### KLaRuO4 (I4mm): finding the biaxial strain in the (001) plane that gives the wanted density of states at the Fermi level

Our target is a density of states at the Fermi level of 0.83 states/eV per atom for KLaRuO4 (I4mm), within 0.01 states/eV per atom. We vary the biaxial strain in the (001) plane and calculate each setting with r2SCAN in the unnamed code. We restrict the search to 0, +1.5, +3 and +4.5 %, since the setup allows runs at these settings only.

At +3 %, the first calculation yields 0.71 states/eV per atom. Too low so far. To learn which way to go, we add a run at 0 %, which gives 0.56 states/eV per atom.

A straight line through the last two runs reaches the target at about +5.4 %. The nearest available setting is +4.5 %, and it gives 0.84 states/eV per atom. This falls within the tolerance, which completes the search in three runs.